The aim here is to find the pressure at which the basal-plane Drude plasma energy of In (I4/mmm) equals 11.148 eV to within 0.020 eV. The calculations use AM05 as implemented in Elk. All calculations start from structures relaxed beforehand with PBEsol. Calculations are available only at 0, 0.5, 1 and 1.5 GPa.

Beginning at 0 GPa, the calculation returns 10.934 eV. A value that is too low at the extreme setting of the range leaves only one direction open. The search continued with 0.5 GPa and obtained 11.043 eV.

A linear estimate from the last two runs places the target near 0.98 GPa. The closest setting that can be used is 1 GPa, and it yields 11.161 eV. The result is close enough to 11.148 eV to lie within the tolerance, so the search stops here.

The following table summarises every run discussed above, listed in the order of execution.

```
pressure (GPa)	basal-plane Drude plasma energy (eV)
0	10.934
0.5	11.043
1	11.161
```